Finding the share of Al replaced by Ga at which AlAgO2 (R-3m) has the required lattice parameter c

This section looks for the share of Al replaced by Ga at which the lattice parameter c of AlAgO2 (R-3m) is 18.424 Å, within 0.020 Å. All runs use r2SCAN in the unnamed code. The accessible settings are limited to 0, 33.3, 66.7 and 100 %, and no intermediate values can be run.

The first run, at 0 %, gives 18.390 Å. With the first run at the end of the available range and its result too low, all remaining candidates lie on one side. 66.7 % is tried next and gives 18.543 Å. The results at 0 % and 66.7 % lie on either side of the target. A run at 33.3 %, between them, gives 18.467 Å. Between the neighbouring settings 0 % and 33.3 % lies the target of 18.424 Å, but neither result is within the tolerance. The nearest result belongs to 0 %, at 18.390 Å. Interpolating linearly between the two gives about 15 % as the point where the target would be reached.